Finding the right biaxial strain in the (001) plane for a chosen mean nearest-neighbour distance in Al2Cu (antifluorite)

The question here is which biaxial strain in the (001) plane brings the mean nearest-neighbour distance of Al2Cu (antifluorite) to 2.480 Å, within 0.003 Å. We answer it with EAM calculations in LAMMPS. The possible settings are -3, -1.5, 0, +1.5 and +3 %. Runs at other values are not an option.

To begin with, a run at 0 % gives 2.454 Å. The value so far is too low. Since stretching a crystal usually moves its atoms apart, the next setting to try is +3 %, which gives 2.481 Å. That is within the tolerance, so the search ends here after two runs. Between the runs, an interpolation puts the exact value of 2.480 Å at about +2.89 %.